## Screening crystals that contain bismuth for a chosen maximum zone-centre phonon frequency without LO shift

Goal: among 10 crystals that contain bismuth, find one whose maximum zone-centre phonon frequency without LO shift is 684.80 cm⁻¹ within 20.00 cm⁻¹. Calculations use MACE-MPA-0 in MACE 0.3.16, one crystal at a time.

The table lists the bulk modulus of each candidate from earlier calculations.

| candidate | bulk modulus (GPa) |
|---|---|
| In3BiAsP (Imm2) | 48.6 |
| YBi (rock salt) | 51.7 |
| Ga2InBiO6 (P-3m1) | 153.5 |
| Sr2AlBiO6 (P4/mmm) | 126.9 |
| NiPdBi2 (P-3m1) | 79.8 |
| Sr2SnBiP2 (P4mm) | 35.6 |
| KHf2BiO6 (C2/m) | 96.0 |
| BaLaBi (I4/mmm) | 26.3 |
| Si2Bi2O7 (Fd-3m) | 217.2 |
| Au4PbBi (F-43m) | 80.5 |

Earlier results for crystals that contain bismuth show that a higher bulk modulus mostly goes with a higher maximum zone-centre phonon frequency without LO shift. This guides the choice.

We calculate YBi first and get 127.06 cm⁻¹. The value is below the target. We move to a higher bulk modulus and try Ga2InBiO6 (153.5 GPa), which gives 605.74 cm⁻¹. That falls short. A higher bulk modulus should help, so we take Si2Bi2O7 with 217.2 GPa. It yields 675.93 cm⁻¹. That matches 684.80 cm⁻¹. The search ends after three runs.